The task is to locate the pressure at which Hf2Sn2TeS7 (Cm) reaches a lattice parameter b of 7.219 Å, with a tolerance of 0.010 Å. Calculations were done with PBEsol in VASP 6.6.1. Only the following settings can be checked: 0, 2, 4 and 6 GPa.

The first run, at 0 GPa, gives 7.338 Å. The value so far is too high. Since pressure usually shortens the lattice parameters, the next run moves to 2 GPa, which gives 7.225 Å. The result meets the target (7.219 Å) within tolerance. Search complete.